For NbWTe2Se2 (P3m1), the question is which biaxial strain in the (0001) plane yields a mean nearest-neighbour distance of 2.6196 Å, within 0.0007 Å. The answer is sought through PBE+D3(BJ) calculations performed with VASP. The admissible settings are limited to -3, -2, -1 and 0 %.

The first run, at 0 %, gives 2.6305 Å. At this stage the result is too high. It is known that stretching a crystal usually moves its atoms apart. The search therefore moves to -1 %, where the value is 2.6248 Å. From the last two runs, a linear estimate puts the target at approximately -1.9 %. The nearest setting that can be used is -2 %, which gives 2.6199 Å. This meets the target within the tolerance. The search concludes after three runs.